The question is which of 11 crystals of two elements has a Young's modulus of 230 GPa, within 8 GPa. I calculate the Young's modulus with MACE-MPA-0 in MACE, one candidate at a time.

The candidates and their volumes per atom, taken from earlier calculations, are listed below.

```
candidate,structure,volume per atom (Å³)
MgAg,CsCl type,18.5
GeO,rock salt,13.7
FeCo,CsCl type,11.7
Fe3Co2,I4/mmm,11.7
Si9Sn5,R3m,25.4
Co3Pd,P-6m2,12.2
Ac3La,Cu3Au type,43.3
NbIr,P4/mmm,16.2
FePt3,Cu3Au type,15.0
FeNi3,Cu3Au type,11.2
GaNi,CsCl type,12.4
```

Earlier results for crystals of two elements show that those with a larger volume per atom mostly have a lower Young's modulus. This relation guides the choice among the candidates.

1. Starting with GaNi, I obtain a Young's modulus of 98 GPa.
2. Below the target, so next comes FeCo, whose volume per atom is smaller at 11.7 Å³. It gives 285 GPa.
3. Since the result is above the target, I picked a crystal with a larger volume per atom: Co3Pd, at 12.2 Å³. It gives 226 GPa.

This is the crystal I was looking for, so the search ends here.